### WMo3N4 (P-3m1): mean nearest-neighbour distance against strain along [0001] under uniaxial stress

Question: at which strain along [0001] under uniaxial stress does the mean nearest-neighbour distance of WMo3N4 (P-3m1) reach 2.161 Å, within 0.001 Å? We answer this with PET-MAD-S 1.6 calculations in UPET 0.3.1. Runs can be done at -2.25, -1.5, -0.75 and 0 % and nowhere else. Any answer has to come from one of these settings.

Starting point: −0.75 %. This gives 2.158 Å.
So far the result is too low. From physics, stretching a crystal usually moves its atoms apart. The next setting is chosen on the side this points to. 0 % gives 2.161 Å.
That is within the tolerance of the target. The search ends here.